# Selection of a crystal with a target minimum direct gap from crystals of space group Pm that contain oxygen

Among 9 crystals of space group Pm that contain oxygen, the one with a minimum direct gap of 2.1 eV, within 0.1 eV, was sought. The minimum direct gap was calculated for one candidate at a time with PBE in GPAW.

The formation energy of each candidate, as known from earlier calculations, is listed in the following table.

```
candidate   formation energy (eV/atom)
SrZrSnPbO6                      −2.327
Lu3InO6                         −2.921
SiGePb2O8                       −1.297
Zn3CdO4                         −1.291
Ti2SnPb3O9                      −1.982
Y2SiGeO7                        −2.868
TaV2SbO10                       −2.080
SrZrHfPbO6                      −2.886
HfMoO5                          −2.458
```

Earlier results for crystals of space group Pm that contain oxygen show that those with a higher formation energy mostly have a smaller minimum direct gap. This relation was used to guide the choice of candidates.

1. For SrZrHfPbO6, the first candidate, the calculation gave 3.3 eV.
2. Too high a result led to the choice of a crystal with a higher formation energy, namely SrZrSnPbO6 (−2.327 eV/atom), which yielded 2.8 eV.
3. As the value exceeded the target, Ti2SnPb3O9, whose formation energy is higher at −1.982 eV/atom, was calculated next and gave 2.0 eV.

The search was accordingly concluded, this crystal being the one that was looked for.